The question here is which of 10 crystals of space group P-43m has an entropy at 298 K of 34.74 J/(K·mol of atoms), to within 1.00 J/(K·mol of atoms). I calculated the entropy at 298 K of the candidates one after another with PET-OMAD-S, using UPET 0.3.1.

From earlier calculations, I compiled the mean nearest-neighbour distance of all candidates, as listed below.

\begin{tabular}{lr}
\hline
candidate & mean nearest-neighbour distance (Å) \\
\hline
Mg3ZnSe4 & 2.50 \\
SiGe3C4 & 1.93 \\
InB3As4 & 2.20 \\
Zn4SO3 & 2.03 \\
Si7Ge & 2.36 \\
Cd4Te3S & 2.66 \\
Zn3HgSe4 & 2.47 \\
AlB3P4 & 2.05 \\
In4AsN3 & 2.25 \\
In4SbP3 & 2.60 \\
\hline
\end{tabular}

For crystals of space group P-43m, previous results indicate that the entropy at 298 K is mostly higher when the mean nearest-neighbour distance is larger. This guided my selection. My first calculation was for AlB3P4, giving 13.84 J/(K·mol of atoms). The value falls short of the target. I therefore chose a candidate with a larger mean nearest-neighbour distance, namely Mg3ZnSe4 (2.50 Å), and obtained 34.81 J/(K·mol of atoms). With this result inside the tolerance, I identified this crystal as the one sought.